We want to know at which pressure the density of AlN (wurtzite) comes to 3.26 g/cm³, allowing 0.01 g/cm³ either way. PBEsol calculations in GPAW will tell us. You can only run the calculation at the following settings: 0, 2, 4 and 8 GPa.

The first run, at 0 GPa, gives 3.23 g/cm³.

We move to 2 GPa, since the value so far is too low and pressure raises the density. This run gives 3.26 g/cm³. We are within the tolerance now, so the search stops here after two runs.